Calculations with PBE in VASP are used to find the pressure for which NiCu3Ag2Sn2 (R3m) attains a density of 9.055 g/cm³, to within 0.020 g/cm³. The settings considered here are restricted to 0, 1.5, 3 and 4.5 GPa.

An initial run is made at 4.5 GPa and results in 9.432 g/cm³. It is known that pressure raises the density. With the current value too high, the calculation was therefore repeated at 3 GPa, which yielded 9.314 g/cm³. A linear estimate from the last two runs places the target near -0.3 GPa. The closest setting available is 0 GPa, and it yields 9.052 g/cm³. With this value, the target of 9.055 g/cm³ is met within the tolerance, so the search was ended after three runs.

A complete list of the runs, arranged chronologically, is given in the following table.

| pressure (GPa) | density (g/cm³) |
|---|---|
| 4.5 | 9.432 |
| 3 | 9.314 |
| 0 | 9.052 |